We seek the pressure at which NbFeSb (half-Heusler) has a Poisson's ratio of 0.300. A deviation of 0.001 is accepted. The Poisson's ratio is calculated with PBEsol, using VASP. Runs are possible at 0, 3, 6 and 12 GPa, and at no other setting.

At 0 GPa, the starting point, the value is 0.295. The value from the first run is too low. That run used the outermost setting, so nothing lies further in that direction. We therefore turn to 3 GPa, and obtain 0.300. This lies within the tolerance of the target, so the search ends.